The mean nearest-neighbour distance of WS2 (R3m) as a function of strain along [1-100] under uniaxial stress

For WS2 (R3m), we seek the strain along [1-100] under uniaxial stress that brings the mean nearest-neighbour distance to 2.385 Å, allowing a deviation of 0.001 Å. The values come from VASP calculations with HSE06+D3. Calculations are available at -2.4, -1.6, -0.8 and 0 % and at no other settings.

We begin at -1.6 %, where the calculation yields 2.378 Å. So far the result is too low. It is known that stretching a crystal usually moves its atoms apart, and this points the search toward 0 %. The value there is 2.391 Å.

According to a straight line through the two most recent results, the target lies at about -0.74 %. Since the nearest setting available is -0.8 %, the next run is made there and gives 2.385 Å. Here the result agrees with the target of 2.385 Å to within the tolerance, and the search closes after three runs.